Which of 10 crystals that contain gallium has a maximum zone-centre phonon frequency without LO shift of 220.40 cm⁻¹, to within 20.00 cm⁻¹? Candidates are calculated one after another with LDA in SIESTA 5.4.2.

The mean nearest-neighbour distance of each candidate is known from earlier calculations and is listed below.

| candidate | mean nearest-neighbour distance (Å) |
|---|---|
| YGaN2 (R-3m) | 2.236 |
| Ga2Ir (P4/mmm) | 2.549 |
| Ga2TeSe (R3m) | 2.484 |
| GaSe (R3m) | 2.438 |
| GaS (P6_3/mmc) | 2.328 |
| KGaSO (Pmm2) | 2.155 |
| GaAg2BiO4 (P-3m1) | 2.080 |
| AlGaPN (P3m1) | 2.025 |
| Zn2GaAgTe4 (I-42m) | 2.616 |
| Ga3InSe4 (P3m1) | 2.495 |

Earlier results for crystals that contain gallium show that those with a larger mean nearest-neighbour distance mostly have a lower maximum zone-centre phonon frequency without LO shift. This trend guides the choice of the next candidate. Calculated first, YGaN2 gives a maximum zone-centre phonon frequency without LO shift of 598.66 cm⁻¹. Too high, so Zn2GaAgTe4 is tried next, with a larger mean nearest-neighbour distance of 2.616 Å. Its result is 220.40 cm⁻¹. This is close enough to the target of 220.40 cm⁻¹, and the search concludes with this crystal after two runs.